### Matching a set mean nearest-neighbour distance within crystals of two elements

Among 11 crystals of two elements, the search looks for a mean nearest-neighbour distance of 2.5521 Å, within 0.0400 Å. Each candidate receives its own calculation with LDA in VASP.

Below, the table shows the mean atomic mass of each candidate, available beforehand.

```
candidate  structure  mean atomic mass (u)
SiO2        P4_12_12                    20
RhRu5          P-6m2                   101
HfSe2         P2_1/c                   112
Si3Ge          P-4m2                    39
Ni3B            Pnma                    47
CuH         wurtzite                    32
NiCu            Cmmm                    61
GdSb       rock salt                   140
Ti3N2           R-3m                    34
SrCu5         P6/mmm                    68
TiO2        fluorite                    27
```

Earlier results for crystals of two elements show that those with a higher mean atomic mass mostly have a larger mean nearest-neighbour distance. This guides the choice of candidates.

A calculation for Ti3N2, the first candidate, gives a mean nearest-neighbour distance of 2.0528 Å. The result falls short of the target. The search moves to a higher mean atomic mass and takes SrCu5 (68 u), which gives 2.5345 Å. This crystal is the one the search looks for, so the search stops here.